Suppose we need the minimum optical phonon frequency of AlB2 (P6/mmm) to be 320 cm⁻¹, to within 2 cm⁻¹. At which biaxial strain in the (0001) plane does that happen? Calculations with PBEsol in VASP 6.6.1 can tell us. In this tutorial, the only settings we can run are -4.5, -3, -1.5 and 0 %.

Starting at 0 %, the result is 301 cm⁻¹. At this point the search has one direction open: the first run used an end setting and its value was too low. So -1.5 % is next, and it gives 320 cm⁻¹. That is within the tolerance of the target, so the search is finished.